Calculations with HSE06 in the unnamed plane-wave code were performed for one candidate at a time, to identify which of 8 crystals with the Heusler structure has a density of 10.5 g/cm³ within 0.3 g/cm³. Known values of the mean atomic mass for the candidates are as follows.

```
candidate  mean atomic mass (u)
MgScAg2                   71.25
AuPd2Sn                  132.13
MgScCu2                   49.09
MnGaRu2                   81.70
TiTa2W                   148.40
Al2NiCu                   44.05
LiCo2Ge                   49.36
MgScAu2                  115.80
```

Earlier results for crystals with the Heusler structure show that those with a higher mean atomic mass mostly have a higher density. This trend guided the choice of candidates.

The calculation for MgScCu2, taken first, yields 4.9 g/cm³.

This is below the target, so a crystal with a higher mean atomic mass was chosen next: MgScAu2, whose mean atomic mass is 115.80 u. It gives 10.4 g/cm³.

For MgScAu2, the calculated value of 10.4 g/cm³ meets the target, and the search ends after two runs.